Out of 14 crystals that contain palladium, the goal is one with a mean nearest-neighbour distance of 2.667 Å, within 0.020 Å. Candidates are calculated one after another with r2SCAN in VASP 6.6.1.

The mean atomic mass of each candidate, known in advance, is listed here.

\begin{tabular}{lrr}
\hline
candidate & structure & mean atomic mass (u) \\
\hline
Pd6Si2Ge & P-62m & 85.3 \\
Pd2Bi2TeSe & P2\_1 & 139.6 \\
In3Pd2 & P-3m1 & 111.5 \\
CoPd5Ge3 & Amm2 & 89.9 \\
TiPd & P2\_1/m & 77.1 \\
Au3PdSn4 & P2/m & 146.5 \\
Pd2PtIrSi4 & Pm & 89.1 \\
CoNiPd2Si4 & Pm & 55.4 \\
SrPdO2 & P4/mmm & 56.5 \\
Ag4Hg4Pd & I4/mmm & 148.9 \\
LaNiPd4 & Cmmm & 103.9 \\
Ni2Pd4Ge2Sn & Pm & 89.7 \\
Ti4PdPt3Sn4 & P-43m & 113.2 \\
K2PdAs2 & Cmcm & 66.9 \\
\hline
\end{tabular}

Earlier results for crystals that contain palladium show that those with a higher mean atomic mass mostly have a larger mean nearest-neighbour distance. That is a useful guide when choosing the next candidate. For Pd6Si2Ge, the first one tried, the mean nearest-neighbour distance is 2.474 Å. To bring the value up, the next candidate needs a higher mean atomic mass. That is Ti4PdPt3Sn4, with 113.2 u, which gives 2.664 Å. Ti4PdPt3Sn4 meets the target with 2.664 Å, after two runs.